**A screen of crystals of four elements by effective hole mass**

The candidates are 16 crystals of four elements, and the target is an effective hole mass of 1.40 mₑ, within 0.07 mₑ. Calculations with PBE in VASP 6.6.1 treat them one at a time.

Values of the minimum direct gap, known from earlier calculations, are given for each candidate in the table below.

<table>
<tr><th>candidate</th><th>structure</th><th>minimum direct gap (eV)</th></tr>
<tr><td>Cs3SbAsCl9</td><td>P3m1</td><td>2.5</td></tr>
<tr><td>Zr2HfTiO8</td><td>Cm</td><td>3.0</td></tr>
<tr><td>Ca3Zr2HfO9</td><td>P-3m1</td><td>3.6</td></tr>
<tr><td>Y2Sc2InN5</td><td>R3m</td><td>1.2</td></tr>
<tr><td>BaSr2P2O8</td><td>R-3m</td><td>5.5</td></tr>
<tr><td>YAlGa4N6</td><td>P3m1</td><td>1.8</td></tr>
<tr><td>YAlGa2N4</td><td>P-42m</td><td>2.0</td></tr>
<tr><td>Zn4CdTe4S</td><td>Imm2</td><td>0.9</td></tr>
<tr><td>AlGa3In2N6</td><td>Pm</td><td>0.6</td></tr>
<tr><td>AlGa2As2P</td><td>P3m1</td><td>0.8</td></tr>
<tr><td>AlGa3InP5</td><td>R3m</td><td>1.1</td></tr>
<tr><td>Mg3Cd4Se5S2</td><td>R3m</td><td>0.9</td></tr>
<tr><td>La2HfPbO6</td><td>R-3</td><td>2.8</td></tr>
<tr><td>Mg2Zn2SeS3</td><td>P3m1</td><td>1.8</td></tr>
<tr><td>ZrSi2GeO8</td><td>Pm</td><td>1.5</td></tr>
<tr><td>GeSnSb4S8</td><td>P1</td><td>1.4</td></tr>
</table>

Earlier results for crystals of four elements show that those with a larger minimum direct gap mostly have a larger effective hole mass, and this guides the choice of candidates.

Zn4CdTe4S comes first and gives 0.19 mₑ. Since the result falls short of the target, the next choice is Cs3SbAsCl9, whose minimum direct gap of 2.5 eV is larger. It yields 1.22 mₑ. A straight line through the last two results puts the target at a minimum direct gap of about 2.8 eV. Of the remaining candidates, La2HfPbO6 comes nearest with 2.8 eV and gives 0.96 mₑ. Against the rule of thumb, the value for La2HfPbO6 is further from the target than before. The minimum direct gap is therefore not all that counts, and further candidates follow. Since the result falls short of the target, the next choice is Ca3Zr2HfO9, whose minimum direct gap of 3.6 eV is larger. It yields 1.42 mₑ. After four runs, Ca3Zr2HfO9 gives 1.42 mₑ and meets the target.